Setting the band gap of TeO2 (P4_12_12) by varying the strain along [110] under uniaxial stress

The band gap of TeO2 (P4_12_12) depends on the strain along [110] under uniaxial stress. Runs with PBEsol in VASP 6.6.1 are used to find where it comes to 2.778 eV, within 0.008 eV. Runs can only be done at -3.6, -2.4, -1.2 and 0 %. Nothing in between is available.

The search begins at -2.4 %, with a result of 2.719 eV. The first value lies below the target. Which way to move is not yet known, so a second run follows at -1.2 %, with 2.778 eV. The target of 2.778 eV is met within the tolerance, and the search finishes after two runs.